This memo records a search for the strain along [0001] under uniaxial stress at which HfTi3AlN3 (P-3m1) has a volume per atom of 12.08 Å³, within 0.01 Å³, using PBE in SIESTA 5.4.2. The accessible settings are limited to -1, -0.5, 0, +0.5 and +1 %.

At 0 %, the first result is 12.05 Å³. The current value is too low. Since stretching a crystal usually gives it more volume, the next run uses +0.5 %. It gives 12.08 Å³. The result meets the target of 12.08 Å³ within tolerance. The search ends after two runs.